## Search among crystals that contain niobium for a crystal with a specified longitudinal speed of sound

We searched 12 crystals that contain niobium for a crystal whose longitudinal speed of sound equals 7.090 km/s to within 0.100 km/s, calculating one candidate at a time with SevenNet-l3i5 in SevenNet 0.13.0.

The mean atomic mass was already known for every candidate and is listed below.

<table>
<tr><th>candidate</th><th>mean atomic mass (u)</th></tr>
<tr><td>Zr2Ta3NbN6 (P-6m2)</td><td>75.2</td></tr>
<tr><td>NbMoN2 (P-6m2)</td><td>54.2</td></tr>
<tr><td>HfNb2 (cubic Laves)</td><td>121.4</td></tr>
<tr><td>Hf2Ta3NbN6 (P-6m2)</td><td>89.7</td></tr>
<tr><td>Ti2Ta3NbN6 (P-6m2)</td><td>68.0</td></tr>
<tr><td>NbGaO4 (P2_1/c)</td><td>37.8</td></tr>
<tr><td>Zr3HfNbN5 (Imm2)</td><td>61.5</td></tr>
<tr><td>ScNbO4 (Cmmm)</td><td>33.6</td></tr>
<tr><td>Ti7NbN8 (C2/m)</td><td>33.8</td></tr>
<tr><td>NbGa2W5 (P-4m2)</td><td>143.9</td></tr>
<tr><td>Sc2TaNbRu4 (P4/nmm)</td><td>96.0</td></tr>
<tr><td>Ba2SrNb3O9 (P-3m1)</td><td>52.3</td></tr>
</table>

Among crystals that contain niobium, earlier results showed that the longitudinal speed of sound was mostly lower where the mean atomic mass was higher, and candidates were chosen accordingly.

A first calculation for Ti7NbN8 yielded a longitudinal speed of sound of 9.122 km/s.

The value was above the target. A crystal with a higher mean atomic mass, Zr2Ta3NbN6 at 75.2 u, was calculated next and yielded 6.609 km/s.

A linear estimate from the two most recent results put the target near a mean atomic mass of 67.3 u. The closest remaining candidate was Ti2Ta3NbN6, with 68.0 u, which yielded 6.481 km/s.

The rule of thumb failed for Ti2Ta3NbN6, whose result lay further from the target. The mean atomic mass alone was therefore not decisive, and the search went on. As the last result was too low, the search moved to a lower mean atomic mass and took NbMoN2 (54.2 u), giving 7.129 km/s.

This matched the target of 7.090 km/s within the tolerance, so this crystal was the one being looked for.